The goal is to find the pressure at which the lattice parameter a for AlCu2Au (Heusler) comes to 5.9991 Å, within 0.0070 Å. I ran EAM calculations in LAMMPS at several settings. We can only run at 0, 2.5, 5 and 7.5 GPa, which means the closest match among those is the best we can report.

The first run, at 0 GPa, gives 6.1082 Å. The current value is too high, and pressure usually shortens the lattice parameters. That makes 5 GPa the sensible next step. It gave 6.0001 Å. That sits within the tolerance of the target, so no further runs are needed. Total: two runs.